At which pressure does the lattice parameter c of SrTiAl2O6 (R32) reach 12.7415 Å, within 0.0100 Å? Calculations with r2SCAN in VASP should answer this. Calculations can be done at 0, 1.5, 3 and 6 GPa and at no other setting.

A first run at 0 GPa comes out at 12.9381 Å. The value so far is too high. Since pressure usually shortens the lattice parameters, the next setting to try is 1.5 GPa. It gives 12.8859 Å. The last two runs, joined by a straight line, point to about 5.6 GPa. So the next run is at 6 GPa, the nearest setting available, and it gives 12.7448 Å. Good enough. The search is finished.